We want to find, among 9 crystals of space group P3m1, a crystal with a density of 7.23 g/cm³, allowing 0.40 g/cm³ either way. The density is calculated for one candidate after another with PBEsol in the unnamed code. For every candidate, the mean atomic mass is already known. The table lists it.

```
candidate,mean atomic mass (u)
AlIn2Bi3,147
Ga3SbAsN,70
TiMoN,53
Mg3Zn3SeS5,42
Cd5HgS6,80
RuW3CN3,88
Si5SnC6,28
Hf2WCN2,97
Si3Ge2SnC2,47
```

For crystals of space group P3m1, earlier results suggest that a higher mean atomic mass usually goes with a higher density. This helps us decide which candidate to try. To begin, we take Si5SnC6, which gives 4.09 g/cm³. We are below the target, so we go to TiMoN, whose mean atomic mass of 53 u is higher. This gives 7.31 g/cm³. This is within the tolerance of the target, so this crystal is the one we were looking for.